**Finding the pressure at which ScCuS2 (P3m1) reaches a target volume per atom**

The aim was to find the pressure that brings the volume per atom of ScCuS2 (P3m1) to 17.766 Å³, within a tolerance of 0.060 Å³, on the basis of PET-MAD-S 1.6 calculations carried out in UPET 0.3.1. Runs can be carried out only at 0, 1.5, 3 and 6 GPa, with no intermediate settings.

We began at 1.5 GPa, which yields 17.869 Å³. It is known that pressure lowers the volume per atom. As the value reached so far is too high, the search moves to the side this points to, where 3 GPa gives 17.589 Å³. The search ends without a setting inside the tolerance. The neighbouring settings 1.5 GPa and 3 GPa give results on either side of 17.766 Å³, and of these, 1.5 GPa is the closer, with 17.869 Å³. Linear interpolation between the two gives about 2.1 GPa for the target.